For ZnIn2Te4 (I-4), the mean nearest-neighbour distance depends on the share of In replaced by Ga. Using PBEsol in SIESTA, we search for the share of In replaced by Ga that gives 2.6599 Å, within 0.0030 Å. Consider only 0, 25, 50, 75 and 100 %, since runs at any other setting are not possible here.

We begin at 25 % and obtain 2.7074 Å. The result exceeds the target. With only one run the direction is unknown, so we calculate at 0 % as well and obtain 2.7276 Å. A straight line through the last two runs reaches the target at about 84 %. The nearest available setting is 75 %, which gives 2.6733 Å. From the last two runs, a linear estimate gives 94 %. The run at the nearest setting, 100 %, yields 2.6599 Å. This meets the target: at 100 % the value is 2.6599 Å. The search took four runs.

All runs are tabulated below in the order performed.

```
share replaced (%)  mean nearest-neighbour distance (Å)
25                                               2.7074
0                                                2.7276
75                                               2.6733
100                                              2.6599
```